**Screening crystals that contain phosphorus for a target effective hole mass**

We searched among 11 crystals that contain phosphorus for one with an effective hole mass of 0.137 mₑ, within 0.010 mₑ, calculating the effective hole mass with PBE in VASP 6.6.1 for one candidate at a time.

Values of the minimum direct gap for all candidates are available from earlier calculations and are listed below.

```
candidate,structure,minimum direct gap (eV)
Al2PCl,Pmn2_1,1.708
Al3B2As3P2,R3m,0.625
Al3InSb2P2,Cm,0.925
GaIn5P6,P3m1,0.358
Ga2InP3,Cmc2_1,1.030
Al3As2P,I-4m2,1.840
GaIn3P4,Pm,0.519
Ca3PF3,Pm-3m,2.343
Al6InAs6P,Imm2,1.293
InBSbP,R3m,0.519
B4SbP3,P-43m,0.919
```

The choice of candidates was guided by earlier results for crystals that contain phosphorus, in which a larger minimum direct gap mostly goes together with a larger effective hole mass. The initial calculation, for Ga2InP3, gives 0.210 mₑ. The value exceeds the target, and we therefore selected Al3B2As3P2, whose minimum direct gap of 0.625 eV is smaller. Its calculation gives 0.286 mₑ. Contrary to the rule of thumb, the result for Al3B2As3P2 moved away from the target, indicating that the minimum direct gap is not the sole factor, and the search continued with the remaining candidates. As the value lies above the target, the search continued with GaIn5P6, which has a smaller minimum direct gap of 0.358 eV and gives 0.123 mₑ. As the value lies below the target, the search continued with GaIn3P4, which has a larger minimum direct gap of 0.519 eV and gives 0.141 mₑ. The crystal thus meets the target of 0.137 mₑ within the tolerance and is the one the search was aimed at.